To find a crystal with a minimum direct gap of 1.1 eV, within 0.1 eV, among 9 crystals that contain tantalum, we calculate the minimum direct gap of the candidates one by one, with TPSS in VASP 6.6.1. The following table lists the mean nearest-neighbour distance for each candidate, taken from earlier calculations.

| candidate | mean nearest-neighbour distance (Å) |
|---|---|
| NaLiTa2O6 (Cmmm) | 2.081 |
| Ba2TaAlO6 (P4/mmm) | 2.141 |
| Ba2TaGaO6 (P4/mmm) | 2.151 |
| Mg4Ta2S9 (P-3c1) | 2.445 |
| ScTaGe2O6 (Fm-3m) | 2.152 |
| ScTaSn2O6 (Amm2) | 2.012 |
| BaTaNO2 (P4/mmm) | 2.228 |
| Ba2TaInO6 (P4/mmm) | 2.192 |
| Ba2TaAsO6 (Fm-3m) | 2.206 |

Among crystals that contain tantalum, a larger mean nearest-neighbour distance has mostly gone with a smaller minimum direct gap in earlier results. We use this to decide which candidate to try.

The first candidate is NaLiTa2O6, and its minimum direct gap comes out as 2.9 eV. We are above the target, so we move to a larger mean nearest-neighbour distance and take Mg4Ta2S9 (2.445 Å). The result is 1.2 eV. This crystal satisfies the requirement, and we can stop after two runs.